### Effect of biaxial strain in the (001) plane on the strain normal to the plane of TiNbN2 (P4/mmm), with a target value in view

Question: what biaxial strain in the (001) plane gives TiNbN2 (P4/mmm) a strain normal to the plane of -0.296 %, within 0.060 %? The runs below use PBEsol as implemented in VASP 6.6.1. I can run calculations only at the following settings: -1.5, -0.75, +0.75 and +1.5 %.

At -0.75 %, the result is 0.372 %. Result so far: too high. It is known that a crystal that is stretched in a plane usually gets thinner across it, which points to +0.75 %. That run gives -0.288 %. It matches the target of -0.296 % within the tolerance. Search complete.